Setting the minimum direct gap of ZnO (wurtzite) by varying the strain along [0001] under uniaxial stress

The aim of this part is to find the strain along [0001] under uniaxial stress at which the minimum direct gap of ZnO (wurtzite) reaches 0.953 eV, to within 0.005 eV, using PBEsol+D3 calculations in SIESTA. Only the settings -2, -1, 0, +1 and +2 % were available for the runs.

The first run, at +2 %, gives 0.902 eV. A value below the target was obtained in the first run, which used a setting at one end of the range. The search is therefore continued on the one remaining side, with +1 %. The result is 0.928 eV.

According to a straight line through the last two points, the target lies at about 0.0 %. The nearest setting that can be used is 0 %, which gives 0.952 eV. This value is sufficiently close to the target, and so no further runs were needed.

To give a complete picture, the runs are set out below in the same order in which they were made.

```
strain (%)  minimum direct gap (eV)
2                             0.902
1                             0.928
0                             0.952
```